Locating a crystal with a specified effective hole mass among crystals that contain gallium

This search aimed to find, among 11 crystals that contain gallium, one whose effective hole mass came within 0.03 mₑ of 0.33 mₑ. Each candidate was calculated in turn with PBEsol using VASP. The band gap of each candidate was already known from earlier calculations and is listed below.

| candidate | structure | band gap (eV) |
|---|---|---|
| Ga2In3AsP4 | R3m | 0.4 |
| Al2Ga2B3As7 | I-4m2 | 0.6 |
| Mg2GaCuS4 | I-42m | 1.6 |
| GaSiO3 | P-31m | 3.7 |
| ScAl3Ga2N6 | C2/m | 2.9 |
| GaBiO3 | Cm | 2.0 |
| Al3GaSb3As | Pm | 0.5 |
| Ga4InAs3P2 | R3m | 0.5 |
| YGa7P8 | P3m1 | 0.8 |
| Al5GaN6 | P-6m2 | 2.6 |
| Y5GaN6 | P-6m2 | 1.0 |

In selecting candidates, I relied on the trend found earlier for crystals that contain gallium: those with a larger band gap mostly showed a larger effective hole mass. First, Al5GaN6 was calculated, with a result of 0.52 mₑ. As the result lay above the target, GaBiO3 was taken next for its smaller band gap of 2.0 eV, and it gave 0.85 mₑ. Against the rule of thumb, the result for GaBiO3 lay further from the target than before. The band gap therefore did not account for everything, and the search proceeded. To bring the value down, the search moved to a smaller band gap: Ga2In3AsP4, with 0.4 eV, gave 0.11 mₑ. Since the result was too low, the next candidate was chosen with a larger band gap. This was Mg2GaCuS4 (1.6 eV), which gave 0.78 mₑ. From the last two results, a straight line suggested a band gap of about 0.8 eV. Among those left, YGa7P8 was nearest at 0.8 eV, and its result was 0.33 mₑ. This was the crystal that had been sought, and the search ended there.